For BaPbF6 (R-3m), the biaxial strain in the (0001) plane is varied until the maximum zone-centre phonon frequency without LO shift is within 1 cm⁻¹ of 507 cm⁻¹. All runs use PBEsol in VASP 6.6.1. The permitted settings are -0.8, 0, +0.8 and +1.6 %. No other values can be requested.

Starting value: 517 cm⁻¹ at -0.8 %.

Result of the first run, at an extreme setting: too high. Settings on one side are therefore excluded, and +0.8 % is run next. It gives 507 cm⁻¹.

This is within the tolerance, and the search ends.